Among 9 crystals with the wurtzite structure, we look for a minimum direct gap of 1.303 eV, within 0.040 eV, and run LDA in Elk on one candidate at a time. We take the crystal structures as relaxed with r2SCAN and do not relax them again.

We start from the mean atomic mass, which the table gives for each candidate.

| candidate | mean atomic mass (u) |
|---|---|
| CdTe | 120.0 |
| CdSe | 95.7 |
| CdS | 72.2 |
| BSb | 66.3 |
| GeS | 52.3 |
| InP | 72.9 |
| AlN | 20.5 |
| AlSb | 74.4 |
| ZnSe | 72.2 |

Among crystals with the wurtzite structure, a higher mean atomic mass mostly goes with a smaller minimum direct gap, according to earlier results. The search uses this to pick the next candidate.

For AlSb, the first candidate, we obtain a minimum direct gap of 0.908 eV.

The result falls short of the target. We therefore pick BSb, whose mean atomic mass is lower at 66.3 u, and obtain 1.286 eV.

The search therefore ends with this crystal after two runs.